## Screening crystals that contain aluminium by Debye temperature

This entry searches 15 crystals that contain aluminium for one whose Debye temperature is 485.45 K to within 20.00 K. Candidates are calculated one after another with PET-OMAD-S, using UPET 0.3.1. For each candidate the mean nearest-neighbour distance is already known from earlier calculations, and these values are collected in the following table.

```
candidate,mean nearest-neighbour distance (Å)
AlB3P4 (P-43m),2.0496
AlGaInAs3 (Cm),2.4810
Al4SbAs2P (I-42m),2.4342
Zr3Nb2Al3 (P6_3/mcm),2.7840
AlIn2SbAs2 (I-4m2),2.5972
Al6As5P (P3m1),2.4335
Al2PN (P-4m2),2.0587
Al3AsPN (Imm2),2.1818
NbAl2Ru3 (P-3m1),2.5997
AlAuTe2 (R-3m),2.8524
Ti4Al3Mo (Cm),2.6993
Al5W (P6_322),2.7404
Hf3Nb2Al3 (P6_3/mcm),2.7638
Y2ScAlN4 (R-3m),2.2551
AlInSe2 (C2/c),2.5882
```

For crystals that contain aluminium, earlier calculations indicate that where the mean nearest-neighbour distance is larger, the Debye temperature is mostly lower. This trend steers the search. First to be calculated is AlInSe2, which comes out at 173.01 K. That is too low, so a crystal with a smaller mean nearest-neighbour distance is chosen next: Al3AsPN, whose mean nearest-neighbour distance is 2.1818 Å. It gives 493.96 K. This result lies within the tolerance, and the crystal is the one sought.